We look for the biaxial strain in the (001) plane at which SrCaCu2O4 (I4/mmm) has a density of 5.20 g/cm³, within 0.01 g/cm³. The runs use PBE in Quantum ESPRESSO 7.5. Calculations exist for -1, -0.5, 0, +0.5 and +1 % and for no other settings.

The first run, at +1 %, gives 5.07 g/cm³.
The current value is too low, and stretching a crystal usually lowers its density. We therefore try 0 % and get 5.15 g/cm³.
A straight line through the last two points gives about −0.62 %. The nearest available setting is −0.5 %. It yields 5.19 g/cm³.
The result meets the tolerance. We stop here.